**Tuning the Poisson's ratio of BeSO4 (I-4): a search over biaxial strain in the (001) plane**

The Poisson's ratio of BeSO4 (I-4) is calculated at several values of biaxial strain in the (001) plane with PBEsol in Quantum ESPRESSO, until it reaches 0.120 to within 0.002. Calculations are available only at -2.4, -1.2, 0, +1.2 and +2.4 %.

Starting at 0 %, the result is 0.116.

The value is below the target. One run alone does not indicate the direction, so a second is made at −1.2 %, giving 0.125. The target of 0.120 falls between the results of two adjacent settings, −1.2 % and 0 %, and no available setting lies between these. Neither result is within the tolerance. The best available is 0 %, giving 0.116, and a straight-line estimate places the target near −0.5 %.